The question is at which biaxial strain in the (0001) plane the in-plane stress of SnSeS (P3m1) reaches 1.26 GPa, within 0.20 GPa. It is answered by calculations with PBE+D3 in SIESTA 5.4.2. At settings other than -1.6, -0.8, +0.8 and +1.6 %, no runs could be done.

The calculation at +0.8 % serves as a starting point and gives 0.91 GPa.
It is known that more stretching needs more tensile stress. With the current value too low, the search therefore moves to +1.6 %, where the result is 1.69 GPa.
Of the two neighbouring settings +0.8 % and +1.6 %, whose results bracket the target of 1.26 GPa, neither lies within the tolerance. The best available value is 0.91 GPa, obtained at +0.8 %. A linear interpolation places the target at about +1.16 %.